The mean nearest-neighbour distance of NbFe2 (P6_3/mmc) is to be brought to 2.5504 Å, within 0.0007 Å, by adjusting the shear strain between [0001] and [1-100]. Each setting is calculated with MEAM using LAMMPS. Calculations are available only at the following settings: 0, +0.75, +1.5 and +2.25 %.

The search begins at 0 %, which gives 2.5523 Å. The first run was made at a setting at one end of the range, and its value was too high, so only settings on one side remain. The next run therefore uses +1.5 %, which gives 2.5450 Å. The results at 0 % and +1.5 % lie on either side of the target. A run at +0.75 %, between them, gives 2.5488 Å. Between the adjacent settings 0 % and +0.75 % the result passes through the target of 2.5504 Å, but neither value is within the tolerance, so no setting is found. Of the two, +0.75 % comes closest, at 2.5488 Å. By linear interpolation the target corresponds to approximately +0.41 %.